The share of As replaced by N needed for a set volume per atom of BAs (zinc blende)

Which share of As replaced by N brings the volume per atom of BAs (zinc blende) to 13.90 Å³ within 0.40 Å³? PBEsol runs in VASP 6.6.1 decide it. Runs are possible only at 0, 25, 50, 75 and 100 %.

Run 1, at 25 %, gives 11.42 Å³. The result is too low. To find the direction, a run at 75 % follows: 7.68 Å³.

The last step moved away from the target, so 0 %, on the other side, is tried. It gives 13.63 Å³. That meets the target of 13.90 Å³ within tolerance after three runs. Search complete.